### Finding the biaxial strain in the (110) plane that gives BaTiO3 (P4mm) the minimum direct gap we want

Here we're looking for the biaxial strain in the (110) plane that gives BaTiO3 (P4mm) a minimum direct gap of 3.69 eV, within 0.01 eV. The calculations are done with HSE06 in VASP. The geometries come from an earlier relaxation with PBE. We can only run it at 0, +1, +2 and +3 %, so those are the settings to pick from.

We start at 0 % and get 3.80 eV. Too high on the first try, and that was at the end of the range, so there is nothing further in that direction. We go to +1 %, which comes out at 3.75 eV. If you draw a straight line through the last two points, it reaches the target near +2.2 %. So we go to +2 %, the closest available, and get 3.69 eV. That lands inside the tolerance around the target of 3.69 eV, so we stop.